For MgO (rock salt) I look for the shear strain between [001] and [110] that brings the band gap to 4.466 eV, give or take 0.010 eV, using PBEsol in VASP 6.6.1. The settings available to me are 0, +1.5, +3 and +4.5 %, and no others.

Run 1, at 0 %, gives 4.650 eV. My first run was at one end of the range of settings, and its value came out too high. That leaves only settings on one side, so I ran +1.5 % next. It gives 4.591 eV. Taking the last two points as a straight line puts the target at roughly +4.7 %, so I go to +4.5 %, the nearest setting. It gives 4.460 eV. This is close enough to 4.466 eV, and the search ends.